For InP (zinc blende), the aim is a volume per atom of 24.86 Å³, within 0.03 Å³, by adjusting the biaxial strain in the (110) plane. Each run is calculated with LDA in SIESTA. No settings other than -2.25, -1.5, -0.75 and 0 % were accessible to the calculations.

The initial run at -1.5 % yields 24.65 Å³. The value so far is too low. Since stretching a crystal usually gives it more volume, the next setting is 0 %, which gives 25.12 Å³.

Drawn through the last two runs, a straight line meets the target at about -0.83 %. The next run is at -0.75 %, the nearest setting, and gives 24.88 Å³. The search thus ends after three runs, the target of 24.86 Å³ being met within the tolerance.